Among 12 films that contain tungsten, we look for a density of states near the Fermi level of 0.39 states/eV per atom within 0.02 states/eV per atom. Candidates are run one after another with PBEsol in the unnamed plane-wave code.

Below, each candidate is listed with its mean nearest-neighbour distance from earlier calculations.

\begin{tabular}{lrrr}
\hline
candidate & crystal structure & film & mean nearest-neighbour distance (Å) \\
\hline
Ta3WMo(100) & – & 7 Å, Mo at the surface & 2.6360 \\
NbW2Mo3(100) & C2/m & 9.5 Å & 2.6448 \\
TiWPC(11-20) & R3m & 9.4 Å & 2.1677 \\
WMo(010) & Cmmm & 8.9 Å & 2.6531 \\
WP2(010) & Cmc2\_1 & 11.1 Å & 2.2739 \\
W5Mo2(100) & Fmmm & 4.7 Å & 2.5428 \\
Nb2W(001) & I4/mmm & 14.6 Å & 2.7428 \\
WSiC2(11-20) & R3m & 7.7 Å & 1.8867 \\
NbWO4(010) & Cmmm & 10.6 Å & 1.9552 \\
Co2W2SeC(100) & Pmn2\_1 & 3.8 Å & 2.0434 \\
TaW2Si6(100) & C2/m & 11.9 Å & 2.5659 \\
W2C(010) & Pbcn & 9.1 Å & 2.0720 \\
\hline
\end{tabular}

Earlier results for films that contain tungsten show that those with a larger mean nearest-neighbour distance mostly have a higher density of states near the Fermi level. This guides the choice of candidates.

Starting from W2C(010), the calculated density of states near the Fermi level is 0.55 states/eV per atom.

The value lies above the target. Next is NbWO4(010), whose mean nearest-neighbour distance of 1.9552 Å is smaller, and it gives 0.45 states/eV per atom.

With the result too high, we turn to WSiC2(11-20), which has a smaller mean nearest-neighbour distance (1.8867 Å). Result: 0.41 states/eV per atom.

This crystal is the one sought, so the search ends after three runs.